Matching a target Debye temperature within crystals of space group R-3

Which of 14 crystals of space group R-3 reaches a Debye temperature of 252.4 K? A deviation of up to 10.0 K is accepted. The candidates are calculated one after the other, using PET-OMAD-S in UPET. The volume per atom of each candidate is known from earlier calculations. The values are listed below.

| candidate | volume per atom (Å³) |
|---|---|
| CaCdC2O6 | 11.785 |
| TaNbAl10 | 15.901 |
| MgSiS3 | 17.562 |
| LiW6Se8 | 19.933 |
| MgGeS3 | 18.748 |
| CdPdF6 | 13.701 |
| Sn | 30.540 |
| Li2NbSbSe6 | 21.606 |
| La2ZnNiS6 | 19.135 |
| Sb3Se8 | 25.310 |
| AlInTe3 | 29.086 |
| In6MoO12 | 12.330 |
| NaNbO3 | 12.893 |
| PdPt2Te6 | 24.021 |

Earlier results cover crystals of space group R-3. Within this group, the Debye temperature is mostly lower when the volume per atom is larger. This trend guides the next choice. Run 1: CaCdC2O6. Result: 428.5 K. The last result is too high. A crystal with a larger volume per atom is next. This is LiW6Se8, with a volume per atom of 19.933 Å³. It gives 199.1 K. By a straight line through the last two points, the target needs a volume per atom of about 18.040 Å³. Of the remaining crystals, MgSiS3 is closest with 17.562 Å³. It yields 506.1 K. Linear estimate: volume per atom of about 19.521 Å³. Nearest remaining candidate: La2ZnNiS6, at 19.135 Å³. Result: 253.9 K. This crystal matches the target of 252.4 K. The search is complete after four runs.